Which of 10 crystals of space group I-4m2 reaches a minimum optical phonon frequency of 88.7 cm⁻¹, within 2.0 cm⁻¹? To answer this, the minimum optical phonon frequency is computed with PET-MAD-S 1.6+D3(BJ) in UPET for one candidate at a time.

The following table gives the bulk modulus of the candidates, taken from calculations made earlier.

| candidate | bulk modulus (GPa) |
|---|---|
| Al2InAs3 | 65.65 |
| LuYV2O8 | 136.42 |
| Zn7Se2S5 | 73.49 |
| Ga3In2SbAs4 | 58.54 |
| Ga3In2N5 | 170.27 |
| Hg7Se2S5 | 54.49 |
| Mg5Te4S | 39.54 |
| Al2InP3 | 76.74 |
| In5SbAs4 | 54.55 |
| Ga3In2Sb5 | 46.86 |

The choice is guided by earlier results for crystals of space group I-4m2, where the minimum optical phonon frequency is mostly higher when the bulk modulus is higher.

1. Starting the search, In5SbAs4 is calculated first and gives 39.1 cm⁻¹.
2. The result falls short of the target, so the search moves to LuYV2O8, whose bulk modulus of 136.42 GPa is higher. It gives 75.2 cm⁻¹.
3. Following a straight line through the previous two results, the target should lie at a bulk modulus near 167.04 GPa. Of the crystals not yet calculated, Ga3In2N5 (170.27 GPa) is closest, giving 88.3 cm⁻¹.

Ga3In2N5 meets the target of 88.7 cm⁻¹ with 88.3 cm⁻¹, after three runs.